Here we search for the biaxial strain in the (010) plane that gives Zr2HfNiSi4 (Pm) a density of 6.99 g/cm³, within 0.01 g/cm³. Each run is a calculation with PBEsol in SIESTA. One practical point before we go on: calculations can be done only at -2.25, -1.5, -0.75 and 0 %.

The calculation at -1.5 % comes first and gives 6.95 g/cm³. The current result is too low. We can use what we know, namely that stretching a crystal usually lowers its density, to pick -2.25 % as the next setting. It gives 7.00 g/cm³.

Good, that lies within the tolerance of the target value. The search ends here. Interpolating between the runs, the value would be exactly 6.99 g/cm³ at about -2.100 %.